Finding the number of layers that gives GaInSeS (R3m) a chosen band gap

The task is to find the number of layers at which the band gap of GaInSeS (R3m) reaches 0.43 eV, within 0.07 eV. We answer this with optB86b-vdW calculations in VASP. We did not relax the structures with the same method: that step was done with PBE+D3(BJ). Calculations are available only at the following settings: 1, 2, 3 and 4 layers.

A first run at 1 layer yields 1.86 eV. With the first result too high and the first setting already at the edge of the range, there is only one direction left to search. Running 3 layers next gives 0.79 eV.

The result moved toward the target without reaching it, so the next run goes further, to 4 layers, and gives 0.44 eV. The result is within the tolerance, which ends the search.

All runs described so far are summarized below, listed in the order they were performed.

```
layers  band gap (eV)
1                1.86
3                0.79
4                0.44
```